The question here is at which strain along [001] under uniaxial stress the maximum zone-centre phonon frequency without LO shift of WMo (Cmmm) reaches 242.9 cm⁻¹, within 0.5 cm⁻¹. Calculations with PBEsol in VASP 6.6.1 are used to answer it. Only the settings 0, +0.5, +1 and +1.5 % can be used for the calculations.

The search begins at 0 %. The result is 252.2 cm⁻¹. The starting setting sat at the edge of what is available, and the value it produced is too high. That leaves only settings on one side. Running +0.5 % next gives 249.1 cm⁻¹. From the last two runs, a linear estimate places the target near +1.50 %. The run at +1.5 %, the nearest available setting, gives 242.6 cm⁻¹. That result is close enough to 242.9 cm⁻¹, and the search stops.